We searched 12 crystals of space group R3 for one with a minimum direct gap of 1.744 eV, within 0.090 eV. Each candidate was calculated in turn with PBE in ABINIT. For each candidate, the mean nearest-neighbour distance is known from earlier calculations, as shown in the following table.

```
candidate  mean nearest-neighbour distance (Å)
AlBi3O6                                 2.0790
NaTi2BiO6                               1.9748
Li2ZrMoO6                               1.9450
Li2PbTeO6                               1.9943
ScGa2InO6                               2.0242
Li2ZrTeO6                               1.9771
Li2TiMoO6                               1.8669
LuAl2GaO6                               1.9336
Li2SnTeO6                               1.9776
Li2HfMoO6                               1.9477
AlIn3O6                                 2.0157
ScAl5N6                                 1.9176
```

We guided the choice by a trend seen in earlier results for crystals of space group R3. Those with a larger mean nearest-neighbour distance mostly show a smaller minimum direct gap.

The first calculation, for Li2HfMoO6, gives 2.625 eV. The value is too high. The next candidate, AlIn3O6, has a larger mean nearest-neighbour distance of 2.0157 Å and gives 1.693 eV. The result is within the tolerance, so the search ends with this crystal after two runs.